Finding the pressure that gives Ga3AlAs4 (P-43m) its wanted density

At which pressure does the density of Ga3AlAs4 (P-43m) reach 4.799 g/cm³, within 0.020 g/cm³? Calculations with PBE in CP2K 2026.2 answer this. Only the settings 0, 2, 4 and 6 GPa are available for a run, and the search stays within them.

The search begins at 4 GPa, which gives 4.923 g/cm³. So far the value is too high. We know that pressure raises the density. This points to 0 GPa as the next setting, and it yields 4.652 g/cm³. The last two runs, joined by a straight line, point to about 2.2 GPa. At 2 GPa, the nearest available setting, we find 4.794 g/cm³. The search ends here, since the result matches 4.799 g/cm³ within the tolerance.